### Finding the strain along [0001] under uniaxial stress that gives Bi2TeSe2 (R-3m) the volume per atom we want

We want the strain along [0001] under uniaxial stress at which the volume per atom of Bi2TeSe2 (R-3m) reaches 31.18 Å³, within 0.03 Å³, and we find it with rev-vdW-DF2 calculations in VASP 6.6.1. The runs are limited to 0, +1.2, +2.4 and +3.6 %, and nothing in between.

Running first at 0 %, we get 30.79 Å³.

Right now we are too low. Here the physics helps: stretching a crystal usually gives it more volume. That points us to +2.4 %, which gives 31.20 Å³.

This one lands close enough to 31.18 Å³, inside the tolerance, and the search ends.

Interpolating between our runs, exactly 31.18 Å³ lies at about +2.28 %.